The aim is to find the thickness of a film with (010) faces at which ZrNi (Cmcm) has a mean nearest-neighbour distance of 2.5446 Å, within 0.0030 Å. Each run is a PET-OMAD-S calculation in UPET. Runs are possible at 4.9, 9.9, 14.8 and 19.7 Å only.

A first calculation at 14.8 Å yields 2.5978 Å.

This is above the target. One run does not show which way to go, so a second run is made at 19.7 Å. It gives 2.6028 Å.

That moved away from the target. The next run is on the other side, at 9.9 Å, and gives 2.5863 Å.

Still short of the target in the same direction, so the next run is at 4.9 Å. It gives 2.5454 Å.

This is within the tolerance, and the search ends after four runs.